For Na2TaNbO6 (R3), the biaxial strain in the (0001) plane is sought at which the in-plane stress comes to 1.87 GPa, with a tolerance of 0.40 GPa. Each run uses PBE as implemented in the unnamed plane-wave code. The available runs are restricted to the settings -1.5, -0.75, +0.75 and +1.5 %.

A first calculation at -1.5 % gives -4.34 GPa. The last value was too low. Because more stretching needs more tensile stress, the search continued at +0.75 %, where the value is 2.06 GPa. This lies within the tolerance, and the search is complete after two runs. An interpolation between the runs gives about +0.683 % for exactly 1.87 GPa.